## Search among crystals of three elements for a crystal with a given elastic constant C12

This search looked for a crystal among 11 crystals of three elements whose elastic constant C12 was 58.1 GPa to within 3.0 GPa. Each candidate was calculated separately with LDA in CP2K 2026.2.

Values of mean nearest-neighbour distance for each candidate, taken from earlier calculations, were as follows.

```
candidate         mean nearest-neighbour distance (Å)
AlGa2N3 (I-4m2)                                1.9081
Al2GaP3 (I-4m2)                                2.3464
Si2SnC (I-42d)                                 2.0864
CaPbO3 (R-3)                                   2.1432
SiSeS (P3m1)                                   2.3573
SiGeS4 (P-4m2)                                 2.1778
Al3AsP2 (P3m1)                                 2.3637
Cs4TiSe4 (P-43m)                               2.8943
AlGa2P3 (I-4m2)                                2.3426
B4P3N (P-43m)                                  1.7707
ZrTiSe4 (P-3m1)                                2.5903
```

For crystals of three elements, earlier results indicated that elastic constant C12 mostly fell as mean nearest-neighbour distance rose, with a larger mean nearest-neighbour distance giving a lower elastic constant C12. Candidates were chosen accordingly.

For the first candidate, SiSeS, the calculated elastic constant C12 was 45.0 GPa. Since the last result fell short of the target, SiGeS4 was tried next, as its mean nearest-neighbour distance of 2.1778 Å was smaller. It gave −2.6 GPa. The result for SiGeS4 did not follow the rule of thumb and moved away from the target. Mean nearest-neighbour distance was evidently not all that mattered, and further candidates were calculated. Since the last result fell short of the target, B4P3N was tried next, as its mean nearest-neighbour distance of 1.7707 Å was smaller. It gave 93.6 GPa. A straight line through the last two results put the target at a mean nearest-neighbour distance of about 1.9209 Å. Of the remaining candidates, AlGa2N3 came nearest, with 1.9081 Å, and it gave 56.4 GPa. This crystal was within the tolerance of the target, and the search ended after four runs.